Which of the films with (100) faces has the wanted band gap

Which of 11 films with (100) faces has a band gap of 1.485 eV, within 0.100 eV? The band gap is calculated with r2SCAN in the unnamed plane-wave code, one candidate at a time. From earlier calculations, the mean nearest-neighbour distance is known for every candidate:

| candidate | crystal structure | film | mean nearest-neighbour distance (Å) |
|---|---|---|---|
| Mg2ZnCdSe4(100) | I-42m | 8.9 Å | 2.4417 |
| CsCSN(100) | Pnma | 4.1 Å | 1.7678 |
| Ag2SnSeS2(100) | Cmc2_1 | 6.1 Å | 2.4253 |
| CdSO4(100) | Pmn2_1 | 6.5 Å | 1.6011 |
| AuPdSn8(100) | C222 | 9.9 Å | 2.7425 |
| CaCo2Si2(100) | I4/mmm | 7.7 Å | 2.3690 |
| KAg2AsO4(100) | I-42m | 14.7 Å | 1.9743 |
| V8N(100) | P4_2/mnm | 8.6 Å | 2.1998 |
| Zn4BeTe2Se3(100) | Imm2 | 4.0 Å | 2.3659 |
| Cd6TeS5(100) | C2 | 12.6 Å | 2.5277 |
| V2O5(100) | Pmmn | 5.3 Å | 1.6634 |

The choice is guided by earlier results for films with (100) faces: those with a larger mean nearest-neighbour distance mostly have a smaller band gap.

The search begins with Zn4BeTe2Se3(100), which gives 2.544 eV.

Too high. Next comes Cd6TeS5(100), whose mean nearest-neighbour distance is larger at 2.5277 Å, and it gives 1.690 eV.

AuPdSn8(100) follows, as its mean nearest-neighbour distance of 2.7425 Å is larger and the last result was too high. The result is 0.000 eV.

The search ends without a match. Based on the results so far and the rule guiding the search, the wanted crystal should have a mean nearest-neighbour distance between 2.5277 Å and 2.7425 Å, but none of the untried candidates falls in that range. The closest result was that of Cd6TeS5(100), at 1.690 eV.